Out of 15 crystals that contain oxygen, which one comes to a minimum direct gap of 1.598 eV, within 0.100 eV? We check the candidates one after another with LDA in VASP 6.6.1. For the geometry, an earlier relaxation with r2SCAN+D3(BJ) was used. The mean atomic mass of every candidate is already known:

```
candidate,mean atomic mass (u)
H15C14SO (P-1),7.46
ZnSnO2 (P4mm),54.02
MgMn2O8 (P-3m1),23.83
CO2 (Pnma),14.67
H3Se2C4NO (P-1),21.73
FeC5O5 (C2/c),17.81
H5C9SClO (P-1),11.57
HgH3CSO3 (C2/c),32.85
H3C8NOF2 (P2_1/c),11.14
H6C14SN2OF2 (P-1),11.09
HfTiO6 (Pm),40.29
SbPO4 (P2_1/m),36.12
H5SeC9ClO (P-1),14.33
BiIO (Pnma),117.29
TeH5C9ClO (P-1),17.19
```

For crystals that contain oxygen, earlier results show that mean atomic mass and minimum direct gap tend to rise together: a higher mean atomic mass mostly means a larger minimum direct gap. We use this to pick the next candidate.

We start with HgH3CSO3, which comes out at 3.036 eV. That is too high, so the next pick has a lower mean atomic mass: H15C14SO, at 7.46 u. It gives 0.754 eV. A linear estimate from the last two results points to a mean atomic mass near 16.85 u. Of those still untested, TeH5C9ClO is closest at 17.19 u, and it comes out at 0.886 eV. The value lies below the target. A crystal with a higher mean atomic mass should help, so MgMn2O8 (23.83 u) is next, giving 1.650 eV. That matches the target of 1.598 eV, so this crystal is the one the search was after.